The strain along [0001] under uniaxial stress at which Al2InAs3 (P3m1) reaches a target volume per atom

We search for the strain along [0001] under uniaxial stress that sets the volume per atom of Al2InAs3 (P3m1) to 24.82 Å³ within 0.02 Å³. Each run uses PBEsol in VASP. Calculations are available only at 0, +0.8, +1.6 and +2.4 %.

The first run, at 0 %, gives 24.59 Å³. The current result is too low. It is known that stretching a crystal usually gives it more volume. This points to +1.6 %, which yields 24.82 Å³. This is within the tolerance, so no further run is needed.